Which biaxial strain in the (0001) plane gives InAlN2 (R3m) a lattice thermal conductivity at 300 K of 86.8 W/(m K), to within 1.0 W/(m K)? This is determined by calculations with PET-OMAD-S in UPET. The choice of setting is restricted to -1.6, -0.8, 0, +0.8 and +1.6 %.

Starting at 0 % gives 74.1 W/(m K). Since one run cannot show the direction, and the value is below the target, the next run is at +1.6 %. It yields 61.5 W/(m K).

From the last two runs, a linear estimate gives roughly -1.61 %. The closest setting that can be used is -1.6 %. It yields 86.3 W/(m K). This is within the tolerance, and the search ends after three runs.